Calculations with UPET 0.3.1 at the PET-OMat-S level are employed to determine the biaxial strain in the (001) plane at which the mean nearest-neighbour distance of GaB2As3 (Imm2) equals 2.1580 Å within 0.0006 Å. Because runs can be performed only at -0.5, 0, +0.5 and +1 %, the discussion that follows is confined to these settings.

A calculation at −0.5 % provides the starting value of 2.1500 Å. The result so far was too low, and since stretching a crystal usually moves its atoms apart, the next run used 0 %, which gave 2.1543 Å. On a linear estimate the target lies at about +0.43 %, and at +0.5 %, the nearest setting available, one obtains 2.1584 Å. The result is therefore close enough to the target, and the search concluded after three runs.